The task is to find the biaxial strain in the (001) plane that brings the in-plane stress of LuYNi4Si4 (C2/m) to 3.478 GPa, within 0.400 GPa, with SevenNet-l3i5 calculations in SevenNet. Calculations are available only at -1.5, -0.75, +0.75 and +1.5 %.

A first calculation at -0.75 % gives -1.905 GPa. The value so far is too low. Since more stretching needs more tensile stress, the next setting is +1.5 %, which gives 3.444 GPa. The search thus ends after two runs, the target of 3.478 GPa being met within the tolerance.